To locate the pressure at which Al2Ga5SbAs6 (R3m) attains a mean nearest-neighbour distance of 2.4170 Å within 0.0040 Å, we performed PBEsol calculations in VASP 6.6.1 at several settings. Runs are available at 0, 2, 4, 6 and 8 GPa and at no other setting.

A first calculation at 8 GPa gives a value of 2.3904 Å. As the current result is too low and pressure usually brings the atoms closer together, the search continues on the side this indicates, with 4 GPa. That run gives 2.4240 Å.

With the target between the outcomes at 4 GPa and 8 GPa, the search moves to 6 GPa, a setting between the two, where the result is 2.4064 Å. No setting reaches the target of 2.4170 Å within the tolerance. The results for the neighbouring settings 4 GPa and 6 GPa lie on either side of it, and 4 GPa, with 2.4240 Å, is the closer one. A straight line through both results crosses the target at approximately 4.8 GPa.

The complete sequence of runs, from the first to the last, is given in the following table.

| pressure (GPa) | mean nearest-neighbour distance (Å) |
|---|---|
| 8 | 2.3904 |
| 4 | 2.4240 |
| 6 | 2.4064 |